To identify a crystal with an electron affinity of 3.44 eV (tolerance 0.03 eV) among 9 films that contain tellurium, PBE calculations were run in VASP for one candidate at a time. Before the properties were calculated, each structure had been relaxed at the LDA level.

Values of the band gap from earlier calculations are given for all candidates in the table that follows.

| candidate | crystal structure | film | band gap (eV) |
|---|---|---|---|
| SnPb2TeSe2(110) | I4/mmm | 9.2 Å | 0.26 |
| Ge2SnTe2Se(11-20) | P3m1 | 4.1 Å | 0.64 |
| Pb2TeSe(11-20) | R-3m | 4.4 Å | 1.27 |
| Ge5Te4S(010) | Cm | 6.1 Å | 0.41 |
| InTlTe2(101) | I4/mcm | 5.4 Å | 0.96 |
| PbTe(110) | rock salt | 9.0 Å | 0.80 |
| ZnHg4Te5(100) | Imm2 | 9.0 Å | 0.85 |
| MgSnTeS(11-20) | R3m | 14.2 Å | 0.97 |
| InCuTe2(110) | I-42d | 6.5 Å | 0.20 |

Among films that contain tellurium, earlier results showed that the electron affinity was mostly smaller where the band gap was larger, and candidates were chosen accordingly.

Starting with PbTe(110), we obtained 3.83 eV.

The value was above the target. A crystal with a larger band gap, Pb2TeSe(11-20) at 1.27 eV, was calculated next and yielded 3.38 eV.

According to a linear estimate, the target corresponded to a band gap of about 1.21 eV. The next candidate was MgSnTeS(11-20) (0.97 eV), which gave 3.51 eV.

No further candidate was calculated. Taken together, the results and the search rule indicated band gap between 0.97 eV and 1.27 eV for the wanted crystal, yet no untried candidate had a value there. Of all the results, that of Pb2TeSe(11-20) came closest, with 3.38 eV.